To find the share of N replaced by P at which AlN (zinc blende) has a Young's modulus of 189 GPa (within 7 GPa), I ran a series of PET-OMat-S calculations with UPET. Keep in mind that the available settings are limited to 0, 25, 50, 75 and 100 %.

Starting at 0 %, the calculation yields 308 GPa. The first run used the setting at the very end of the range, and its result was too high, so the search continued with the settings on the only side left, beginning with 25 %. It gave 211 GPa. The direction was right, but the step was too small. Going further, to 50 %, yields 174 GPa. Since 25 % and 50 % are neighbours and their results fall on either side of 189 GPa, there is no setting left between them to try. Neither is within the tolerance, so the best we can report is 50 % with 174 GPa, along with a linear estimate of about 40 % for where the target would be reached.